The aim is to find, among 14 crystals of space group Pm-3, one with a Debye temperature of 463 K (tolerance 10 K). Each candidate is calculated in turn with PBEsol in VASP 6.6.1. The mean atomic mass is already known for all candidates:

| candidate | mean atomic mass (u) |
|---|---|
| Nb6AlIr | 97.08 |
| Ta7Ir | 182.36 |
| IrW7 | 184.89 |
| IrMo7 | 107.98 |
| AlPtMo6 | 99.72 |
| Nb6SiPb | 99.09 |
| V6CoRh | 58.44 |
| Nb6SnSb | 99.74 |
| Cr6InSi | 56.86 |
| Nb6CoRh | 89.91 |
| Cr6CdGe | 62.13 |
| Nb6BiSb | 111.02 |
| Mo6SiGe | 84.55 |
| Ta6SiGe | 148.30 |

Among crystals of space group Pm-3, a higher mean atomic mass has mostly gone with a lower Debye temperature in earlier results. The choice follows this.

1. We start with Nb6SnSb, which gives 347 K.
2. Too low. Next is Cr6InSi, with the lower mean atomic mass of 56.86 u, giving 559 K.
3. A straight line through the last two results puts the target at a mean atomic mass of about 76.28 u. Closest among those left is Mo6SiGe (84.55 u), which gives 506 K.
4. Too high. Next is AlPtMo6, with the higher mean atomic mass of 99.72 u, giving 461 K.

The target, 463 K, is met within tolerance, so the search ends with this crystal after four runs.